The goal is to find the share of Se replaced by S at which the volume per atom of Zn2TeSe (P3m1) comes to 26.5 Å³, give or take 0.1 Å³. The tool for this is PBE, run in the unnamed plane-wave code. The calculations could be run only at 0, 33.3, 66.7 and 100 %.

A first run at 33.3 % returns 25.9 Å³. This falls short of the target. With only one run, the right direction is unknown. A second run at 100 % gives 24.7 Å³. The step took the value further from the target. So we try 0 %, on the opposite side. There the value is 26.5 Å³. That counts as a match for 26.5 Å³. The search stops after three runs.